The aim is a minimum direct gap of 3.87 eV (within 0.10 eV) among 14 crystals that contain silver. HSE06 calculations in VASP treat one candidate at a time. Prior to these calculations, the geometries were relaxed using r2SCAN. The table below lists the known mean atomic mass of every candidate.

<table>
<tr><th>candidate</th><th>structure</th><th>mean atomic mass (u)</th></tr>
<tr><td>Ag3SeNO3</td><td>R3c</td><td>58</td></tr>
<tr><td>AlCd2AgSe4</td><td>I-42m</td><td>84</td></tr>
<tr><td>AlAgO2</td><td>R-3m</td><td>42</td></tr>
<tr><td>AgNbO3</td><td>cubic perovskite</td><td>50</td></tr>
<tr><td>BaAg2O2</td><td>I4_1/amd</td><td>77</td></tr>
<tr><td>YAgTe2</td><td>P3m1</td><td>113</td></tr>
<tr><td>Zn2AlAgTe4</td><td>I-42m</td><td>97</td></tr>
<tr><td>AgAu3Bi4O8</td><td>Imm2</td><td>104</td></tr>
<tr><td>Ag2PdO2</td><td>Immm</td><td>71</td></tr>
<tr><td>Cs3K2AgSb2</td><td>R-3m</td><td>104</td></tr>
<tr><td>AgSbSe</td><td>Pnma</td><td>103</td></tr>
<tr><td>Cs2InAgI6</td><td>Fm-3m</td><td>125</td></tr>
<tr><td>Ag2PbO2</td><td>C2/c</td><td>91</td></tr>
<tr><td>Cu2AgSbS4</td><td>I-42m</td><td>61</td></tr>
</table>

Within crystals that contain silver, previous results link a higher mean atomic mass mostly to a smaller minimum direct gap. The next candidate is chosen with this in mind. For AlCd2AgSe4, the first candidate, the calculated minimum direct gap is 1.84 eV. Since the value is too low, AlAgO2 is tried next, having a lower mean atomic mass of 42 u. It yields 4.19 eV. From a straight line through the two latest points, the target lies near a mean atomic mass of 48 u. We calculate AgNbO3 (cubic perovskite), at 50 u, and obtain 2.88 eV. The search concluded without a match. Based on the results obtained and the rule guiding the selection, the desired crystal should have a mean atomic mass between 42 u and 50 u, yet none of the remaining untried candidates falls within this range. The closest computed value, 4.19 eV, was found for AlAgO2.